This section looks for one among 9 crystals of four elements with an effective electron mass of 0.22 mₑ, within 0.03 mₑ. Candidates are calculated one at a time with PBE in CP2K. The table below lists the minimum direct gap of each candidate. These values come from earlier calculations.

| candidate | structure | minimum direct gap (eV) |
|---|---|---|
| TiSnPb2O6 | I4/m | 2.0 |
| AlGa2P2N | Cm | 0.4 |
| YTi2TaO8 | I-4m2 | 2.7 |
| Ba3Zr2HfO9 | P-3m1 | 3.4 |
| GaIn2BiO6 | R3 | 2.3 |
| ScAlGa2Se6 | R3 | 0.6 |
| Ba2HfTiO6 | Pmm2 | 2.8 |
| HfTi2Pb3O9 | P4mm | 2.5 |
| La2SiPbO6 | I4/m | 2.5 |

Among crystals of four elements, the minimum direct gap and the effective electron mass mostly rise together. So a larger minimum direct gap points to a larger effective electron mass. This guides the next choice.

The first calculation is for Ba2HfTiO6. Its effective electron mass is 0.82 mₑ. Since this is too high, ScAlGa2Se6 is chosen next. Its minimum direct gap, 0.6 eV, is smaller. It gives 0.07 mₑ. This lies below the target. A crystal with a larger minimum direct gap is tried next: TiSnPb2O6, at 2.0 eV. The result is 0.36 mₑ. No crystal met the target. The search rule and the computed values together suggest a minimum direct gap of 0.6 eV to 2.0 eV. Every untried candidate lies outside this range. In total, three runs were made. The closest result was 0.36 mₑ, obtained for TiSnPb2O6.